Finding the strain along [001] under uniaxial stress at which Be4CdTe5 (I-4m2) reaches a target transverse strain

This search varies the strain along [001] under uniaxial stress for Be4CdTe5 (I-4m2) until its transverse strain comes within 0.05 % of -0.23 %. Each run uses HISS in the unnamed plane-wave code. Runs are possible only at -1.6, -0.8, +0.8 and +1.6 %.

Starting at -0.8 %, the calculation returns 0.26 %.

The value so far is too high. Since a crystal that is stretched in one direction usually shrinks across it, the next run uses +0.8 %. It gives -0.25 %.

With this result inside the tolerance, the search ends. It takes two runs in all.

Interpolation between the runs gives about +0.737 % for exactly -0.23 %.